The aim of this search is to find the biaxial strain in the (001) plane at which the mean nearest-neighbour distance of Al4As3P (Amm2) reaches 2.4375 Å, within 0.0009 Å. Each run is a PBE calculation in GPAW. Calculations are possible at 0, +0.75, +1.5 and +2.25 %. Settings in between these values are not covered.

A first run is made at +0.75 %. It gives 2.4444 Å.

So far the value is too high. It is known that stretching a crystal usually moves its atoms apart, and this points to 0 % as the next setting. The run there returns 2.4381 Å.

This result is within the tolerance, so the search ends here.